Finding the pressure that gives KTaO3 (cubic perovskite) a target mean nearest-neighbour distance

For KTaO3 (cubic perovskite), I need the pressure that brings the mean nearest-neighbour distance to 2.113 Å, within 0.003 Å. The runs use LAK in VASP 6.6.1. The available settings are 0, 5, 10, 15 and 20 GPa, and nothing in between.

I start at 10 GPa. It gives 2.141 Å. So far the result is too high. I know that pressure usually brings the atoms closer together. That points to 20 GPa, and there I got 2.115 Å. This result is within the tolerance, so no further runs are needed.